Target: a maximum atomic spin moment of 3.767 μB (tolerance 0.007 μB) for MnFePt6 (P4/mmm), adjusted through the share of Pt replaced by Ag. Method: PBEsol, Quantum ESPRESSO 7.5. Within this data set, the setting takes the values 0, 4.17, 8.33 and 16.67 % only.

The first run, at 0 %, gives 3.739 μB. An end setting was used first and its value is too low. Only one side is left to search, and 8.33 % comes next, with 3.816 μB.

From a straight line through the previous two runs, the target is expected at about 3.0 %. The next run was therefore made at 4.17 % and gives 3.763 μB. With this result inside the tolerance, the search is complete. It required three runs.